## TiRu2Mo (P4/mmm): setting the mean nearest-neighbour distance by changing the biaxial strain in the (100) plane

The target is a mean nearest-neighbour distance of 2.6276 Å for TiRu2Mo (P4/mmm), with a tolerance of 0.0020 Å. The biaxial strain in the (100) plane is varied, and each setting is calculated with r2SCAN in VASP 6.6.1. Only the values -1.6, -0.8, 0, +0.8 and +1.6 % can be sampled in the calculations.

The search begins at 0 %, which gives 2.6363 Å.
The value is too high at this point. We moved to -1.6 %, since stretching a crystal usually moves its atoms apart. The new value is 2.6200 Å.
From a straight line through the last two points, the target lies at about -0.85 %. The run at -0.8 % gives 2.6278 Å.
The value is within the tolerance. No further runs are needed. The search took three runs.